At which biaxial strain in the (110) plane does the strain normal to the plane of La2AlFeO6 (I4/m) come to -1.414 %, within 0.300 %? This is answered with calculations in MACE, using MACE-MPA-0. The available settings are limited to -3, -1.5, +1.5 and +3 %.

The first run is at +3 %. It gives -2.608 %. At this point the value is too low. The relevant fact is that a crystal that is stretched in a plane usually gets thinner across it. This points to -1.5 % as the next setting. The run gives 1.438 %. Drawing a straight line through the last two results gives about +1.7 % for the target. The nearest setting available is +1.5 %. It yields -1.363 %. This value is close enough to -1.414 %. The search ends after three runs.

The table below gives each run in turn. The sequence matches the order of the work.

```
strain (%)  normal strain (%)
3                      -2.608
-1.5                    1.438
1.5                    -1.363
```